## Adjusting biaxial strain in the (001) plane to reach a target in-plane stress in Ti2N (I4_1/amd)

For Ti2N (I4_1/amd), the biaxial strain in the (001) plane is varied until the in-plane stress comes to -6.14 GPa within 0.80 GPa, with each run calculated by PBE in VASP 6.6.1. We can run the calculations at -1.6, -0.8, +0.8 and +1.6 %, and at no other settings.

The search begins at -1.6 %, which gives -7.86 GPa.

Our value at this stage is too low, and more stretching needs more tensile stress. The next setting is therefore -0.8 %, with a result of -3.74 GPa.

Neither -1.6 % nor -0.8 % is close enough, although these neighbouring settings give results on either side of -6.14 GPa. Of the two, -1.6 % is closer, at -7.86 GPa. A linear estimate between them reaches the target at roughly -1.27 %.